Here the question was which of 12 crystals of space group Pm reaches a volume per atom of 25.016 Å³, to within 0.600 Å³. The candidates were done one after another with MACE-MPA-0 in MACE 0.3.16.

What we did know from the start is the mean atomic mass of each crystal:

| candidate | mean atomic mass (u) |
|---|---|
| TaNbSe5 | 96 |
| Ca4Zr3HfS12 | 50 |
| Co3NiGe2 | 63 |
| ZrHfSiGeO8 | 42 |
| MgZn4Cd3O8 | 47 |
| Al4As3P | 45 |
| NbPt2Mo | 145 |
| NbV2CN2 | 39 |
| AlGaIn2As4 | 78 |
| Zr2HfMoC2N2 | 64 |
| YAuH2O4 | 44 |
| CdSnO2 | 66 |

A helpful pattern from earlier work on crystals of space group Pm is that those with a higher mean atomic mass mostly have a larger volume per atom. We can use that to decide which candidate to try.

1. For the first run I took ZrHfSiGeO8, and the result is 11.375 Å³.
2. The result is below the target. I therefore moved to a crystal with a higher mean atomic mass, namely TaNbSe5 (96 u), which gives 28.251 Å³.
3. Drawing a straight line through the last two points, the target should lie near a mean atomic mass of 86 u. The closest remaining candidate is AlGaIn2As4 at 78 u, which gives 26.644 Å³.
4. A linear estimate from the last two runs gives a mean atomic mass of roughly 60 u. The nearest crystal still available is Co3NiGe2 (63 u), with a result of 11.623 Å³.
5. The last two results, joined by a straight line, reach the target at a mean atomic mass near 76 u. CdSnO2 is the nearest remaining candidate, at 66 u, and comes out at 17.370 Å³.

So the search ends here with no hit. It is worth seeing how that conclusion is reached. The results and the guiding rule together say the wanted crystal should have a mean atomic mass between 66 u and 78 u, and when I checked the candidates we had not run yet, none of them fell between those values. The closest result was AlGaIn2As4's, at 26.644 Å³.